### Screening crystals of four elements for a target formation energy

Here we search for a formation energy of -2.12 eV/atom, within 0.09 eV/atom, among 11 crystals of four elements. Candidates are calculated one at a time with PBEsol in Quantum ESPRESSO 7.5.

The following table gives the known mean atomic mass for each candidate.

<table>
<tr><th>candidate</th><th>mean atomic mass (u)</th></tr>
<tr><td>NaLiTa2S6 (Amm2)</td><td>58.42</td></tr>
<tr><td>ZrHfCrN3 (I4mm)</td><td>60.62</td></tr>
<tr><td>LiAlSn2O6 (R3)</td><td>36.73</td></tr>
<tr><td>SrCaVO4 (I4mm)</td><td>34.66</td></tr>
<tr><td>Co2PtRu2Si10 (R3m)</td><td>53.06</td></tr>
<tr><td>Zr2MnMoB8 (Pmmm)</td><td>34.98</td></tr>
<tr><td>Mg2NbBiN4 (I-4m2)</td><td>50.82</td></tr>
<tr><td>TaNbP2O10 (P4mm)</td><td>35.41</td></tr>
<tr><td>Al2CuAsTe2 (I-4m2)</td><td>74.61</td></tr>
<tr><td>La2ScAlN4 (R3m)</td><td>50.72</td></tr>
<tr><td>ScZnAuO4 (R3m)</td><td>53.04</td></tr>
</table>

To choose the next candidate, we use a trend seen in earlier results for crystals of four elements: those with a higher mean atomic mass mostly have a higher formation energy.

1. First we calculate ScZnAuO4 and obtain -1.55 eV/atom.
2. The result is above the target. We therefore pick a crystal with a lower mean atomic mass, La2ScAlN4 (50.72 u), and get -1.29 eV/atom.
3. The result for La2ScAlN4 moved away from the target, against the rule of thumb. So the mean atomic mass is not all that counts. We continue the search. We need a lower result, which points to a lower mean atomic mass. TaNbP2O10, with 35.41 u, gives -2.60 eV/atom.
4. A linear estimate gives a mean atomic mass of about 41.02 u for the target. The nearest remaining candidate is LiAlSn2O6 (36.73 u), which gives -2.09 eV/atom.

The calculation for LiAlSn2O6 gives -2.09 eV/atom, which meets the target. We needed four runs.